The aim is a lattice parameter a of 3.882 Å for Sr2BrN (R-3m), within 0.010 Å. The share of Sr replaced by Ca required is searched for with PET-OMAD-S in UPET. No settings other than 0, 25, 50, 75 and 100 % were considered in the runs.

The first calculation, at 50 %, results in 3.778 Å. This is too low, and the direction of the required change is not known from one run, so a second run is made at 25 %. It gives 3.831 Å.

From the last two runs, a straight line suggests about 1 %. The closest setting available is 0 %, which yields 3.887 Å. With this, the tolerance is satisfied. In total, three runs were made.

For reference, the runs are collected below in chronological order.

```
share replaced (%)  a (Å)
50                  3.778
25                  3.831
0                   3.887
```